This part concerns Ge3Se4O2 (P1). Using PBEsol calculations in VASP 6.6.1, I search for the biaxial strain in the (010) plane at which its mean nearest-neighbour distance is 2.050 Å, give or take 0.001 Å. I can only run calculations at the following settings: -2.4, -1.2, 0, +1.2 and +2.4 %.

At 0 % I get 2.053 Å. The value so far was too high. Since stretching a crystal usually moves its atoms apart, I moved to -1.2 %, on the side this points to, and obtained 2.050 Å. This meets the target within the tolerance, so I concluded the search after two runs.